The band gap of crystals of space group Pnma and how to select by it

Which of 14 crystals of space group Pnma has a band gap of 1.26 eV, to within 0.10 eV? We calculate the band gap for one candidate at a time, using rev-vdW-DF2 in VASP.

The formation energy of every candidate is already known from earlier calculations, and the values are collected in the following table.

| candidate | formation energy (eV/atom) |
|---|---|
| SnSO4 | -1.53 |
| PbF2 | -2.47 |
| MgGeO2 | -2.09 |
| Y2Se3 | -1.95 |
| Sb2Se3 | -0.27 |
| GeSnO2 | -1.34 |
| SnCl2 | -1.19 |
| FeAs | -0.25 |
| Lu2S3 | -2.16 |
| LaScO3 | -3.79 |
| WTeSe | -0.28 |
| ZnGeO2 | -1.17 |
| AsSI | -0.38 |
| CdGeO2 | -1.13 |

Earlier results for crystals of space group Pnma show that formation energy and band gap mostly move in opposite directions, so that a higher formation energy tends to go with a smaller value of band gap. We use this to guide the choice among the candidates.

For CdGeO2, our first candidate, the result is 1.67 eV. The value lies above the target, so the next candidate should have a higher formation energy. We take AsSI, with -0.38 eV/atom, and obtain 1.22 eV. We have therefore found the crystal we were looking for, after two runs in total.